The aim is to find the pressure at which AlGa2N3 (P3m1) has a mean nearest-neighbour distance of 1.915 Å to within 0.002 Å. Each run is a PET-OMat-S calculation in UPET. Calculations are available only at 0, 3, 6, 9 and 12 GPa.

We start at 0 GPa and obtain 1.936 Å. The current value is too high. It is known that pressure usually brings the atoms closer together. Accordingly, 3 GPa comes next and yields 1.925 Å. A linear estimate from the last two points gives about 5.7 GPa. The closest setting available, 6 GPa, gives 1.915 Å. This meets the target within the tolerance, which ends the search.